The question addressed is which of 14 crystals of the Cu3Au type reaches a maximum zone-centre phonon frequency without LO shift of 358.8 cm⁻¹, within 8.0 cm⁻¹. The maximum zone-centre phonon frequency without LO shift is obtained candidate by candidate from PET-OMat-S calculations in UPET.

The candidates are listed below together with their mean atomic mass, which is known beforehand.

| candidate | mean atomic mass (u) |
|---|---|
| Ag3Sb | 111.34 |
| VAu3 | 160.46 |
| AuPt3 | 195.55 |
| FeCo3 | 58.16 |
| CoAu3 | 162.46 |
| TaIr3 | 189.40 |
| CoCu3 | 62.39 |
| Co3Ir | 92.25 |
| Fe3Ag | 68.85 |
| MnAl3 | 33.97 |
| Ni3Si | 51.04 |
| La3Ga | 121.61 |
| Nb3Si | 76.70 |
| AlNi3 | 50.77 |

Earlier results for crystals of the Cu3Au type show that those with a higher mean atomic mass mostly have a lower maximum zone-centre phonon frequency without LO shift. This guides the choice of candidates.

1. The search begins with Fe3Ag, which gives 252.1 cm⁻¹.
2. Since the result is too low, the search moves to a lower mean atomic mass. The candidate MnAl3, whose mean atomic mass is 33.97 u, gives 356.8 cm⁻¹.

The search among the crystals is therefore complete, with this crystal meeting the target of 358.8 cm⁻¹.